Here the question is which of 13 crystals that contain silicon reaches a minimum direct gap of 4.682 eV, within 0.200 eV. We answer it by calculating one candidate after another with HSEsol in VASP. Before these calculations, the crystal structures had been relaxed with PBE.

For every candidate, the mean atomic mass is available beforehand and appears in the table below.

```
candidate,mean atomic mass (u)
HfSiO4 (F-43m),45.1
In2Si2O7 (C2/m),36.2
Sr2HfSi2O8 (P4bm),41.4
ZrSiO4 (P2),30.6
Si2SnO6 (C2),30.1
Si5Ge (P3m1),35.5
SiGeN2O (Cc),28.9
CrSi2 (P6_422),36.1
Si3N4 (P31c),20.0
OsSi (P2_13),109.2
W2MoSi6 (C222),70.2
SiGeO4 (P2_1/c),27.5
Si3N4 (P6_3/m),20.0
```

Among crystals that contain silicon, a higher mean atomic mass mostly goes with a smaller minimum direct gap, as earlier results show. The search uses this to pick candidates.

First in line is OsSi, with a calculated minimum direct gap of 1.191 eV.

The value lies below the target, and W2MoSi6, with a lower mean atomic mass of 70.2 u, comes next. The calculation yields 0.989 eV.

For W2MoSi6, the value moves the wrong way despite its mean atomic mass, which shows the limits of the rule of thumb. The search continues. Since the value is too low, the search moves to SiGeO4, whose mean atomic mass is lower at 27.5 u. Its result is 4.642 eV.

The search therefore ends with this crystal, after three runs.